Runs with PBEsol in VASP 6.6.1 are used to find the biaxial strain in the (0001) plane at which B6O (R-3m) reaches a volume per atom of 7.154 Å³. A deviation of up to 0.020 Å³ is accepted. The settings available for runs are -3, -2, -1 and 0 %, and no others.

The search begins with a run at 0 %, which gives 7.292 Å³. The current value is too high. The next setting follows from physics, because stretching a crystal usually gives it more volume. We choose -1 %. It yields 7.164 Å³. This falls within the tolerance of the target value, 7.154 Å³. The search ends after two runs.